## Finding a suitable Fermi velocity among crystals of space group Cmmm that contain silver

The task is to find which of 9 crystals of space group Cmmm that contain silver has a Fermi velocity of 11.03 ×10⁵ m/s, within 0.30 ×10⁵ m/s. We shall calculate the Fermi velocity with PBE in CP2K, taking one candidate after another. Before we begin, it helps to look at the volume per atom of each candidate, known from earlier calculations.

```
candidate  volume per atom (Å³)
TaAg                       17.8
AgIr                       16.0
AlAg                       17.3
AgMo3                      16.4
NiAg                       14.5
ZnAg3                      17.1
Al3Ag                      16.9
MgAg3                      18.1
NbAg                       17.9
```

We can use earlier results for crystals of space group Cmmm that contain silver here: those with a larger volume per atom mostly have a higher Fermi velocity, so this guides the choice.

We start with AlAg, whose Fermi velocity comes out as 10.66 ×10⁵ m/s.

That is too low, so we pick a crystal with a larger volume per atom: TaAg, whose volume per atom is 17.8 Å³. It gives 5.37 ×10⁵ m/s.

This time the rule of thumb fails: TaAg is further from the target than before. So volume per atom is not all that counts, and we keep going. We are below the target, so we go to MgAg3, whose volume per atom is larger at 18.1 Å³. This gives 11.28 ×10⁵ m/s.

This lies within the tolerance, so we have found our crystal after three runs.